Which pressure brings the lattice parameter b of Zr2HfTiO8 (Cm) to 3.9452 Å, within 0.0040 Å, can be answered with PBE calculations in VASP, and that is what was done here. The choice is restricted to 0, 4, 8 and 12 GPa, since those are the only settings at which runs can be made.

A first calculation at 0 GPa comes out at 3.9783 Å. The value so far is too high, and since pressure usually shortens the lattice parameters, the next setting to try is 4 GPa, which gives 3.9567 Å. A straight line through the last two runs reaches the target at about 6.1 GPa. The nearest available setting is 8 GPa, which gives 3.9385 Å. Both 4 GPa and 8 GPa were run, and the target of 3.9452 Å sits between their results, but neither is close enough to count. Of the two, 8 GPa is closer at 3.9385 Å. Drawing a straight line between the two results gives an estimate of about 6.5 GPa.

Putting the runs together in the order they were made gives the following table.

| pressure (GPa) | b (Å) |
|---|---|
| 0 | 3.9783 |
| 4 | 3.9567 |
| 8 | 3.9385 |